The task is to find the share of P replaced by As at which LiMgP (half-Heusler) has a volume per atom of 18.13 Å³, within 0.09 Å³. Each trial is a PBEsol calculation in VASP 6.6.1. It should be borne in mind that the computations are limited to 0, 25, 50, 75 and 100 %.

Starting at 0 %, the result is 17.72 Å³.

With the first run made at a limit of the range and its value too low, settings on only one side are left for consideration. 25 % is selected next. The result is 18.13 Å³.

This meets the target of 18.13 Å³ within the tolerance, and the search ends after two runs.